This workflow looks for the share of Te replaced by S that brings the lattice parameter b of MoTeSe (single layer) to 5.88 Å, allowing a deviation of 0.03 Å, and answers the question with PBE calculations in the unnamed code. Calculations are limited to a fixed set of settings, namely 0, 25, 50, 75 and 100 %.

Starting at 100 %, the workflow obtains 5.77 Å.

With the starting setting at the edge of what is available and its result below the target, the search can only proceed in one direction. It moves to 50 %, where the calculation returns 6.01 Å.

A linear estimate based on the last two runs gives about 77 %, and the run at the nearest available setting, 75 %, results in 5.88 Å.

This result lies within the tolerance around the target of 5.88 Å, so the search stops here after three runs.